## Searching films that contain silicon for a target ionisation energy

There are 14 films that contain silicon to choose from. We want one with an ionisation energy of 4.65 eV, give or take 0.10 eV. Each candidate is calculated in turn with LDA in VASP 6.6.1. These calculations start from structures that were already relaxed with PBEsol.

For each candidate, the band gap comes from earlier calculations. They are listed here.

```
candidate          crystal structure                     film  band gap (eV)
SiGe(110)                zinc blende          9.8 Å, H-capped          0.984
SiGe3(10-11)                    R-3m          6.8 Å, H-capped          1.179
SnSiO4(010)                     Cmmm                    9.7 Å          1.313
Th5Si5Se4O16(110)                  –  13 Å, Se at the surface          1.497
TiSiC2(11-20)                   P3m1                    9.7 Å          0.898
SiO2(100)                   P4_12_12                    7.5 Å          5.426
ThSiO4(110)                        –   13 Å, O at the surface          4.218
ZrSiO4(001)                   I4_1/a                    7.8 Å          4.139
CsRbSiI5Br(010)                 Imm2                   15.9 Å          0.228
SiGe2Sn(11-20)                   R3m          4.1 Å, H-capped          1.766
Si3GeO8(010)                    Immm                    9.0 Å          2.995
BaTlSiH(11-20)                  P3m1                    9.0 Å          0.399
Si3Ge2(001)                     C2/m         10.6 Å, H-capped          1.151
ZnSiCS(11-20)                    R3m                    9.9 Å          0.989
```

For films that contain silicon, earlier results point one way. When the band gap is larger, the ionisation energy is mostly higher too. That helps decide which candidate to try.

ZnSiCS(11-20) comes first. It gives 5.22 eV. That is too high. So the next crystal should have a smaller band gap. We pick BaTlSiH(11-20), with 0.399 eV. It gives 3.95 eV. Fitting a straight line to the last two results gives a band gap of about 0.724 eV. So TiSiC2(11-20) is next, at 0.898 eV. Its result is 4.55 eV. That is close enough to 4.65 eV. The search among the crystals ends here.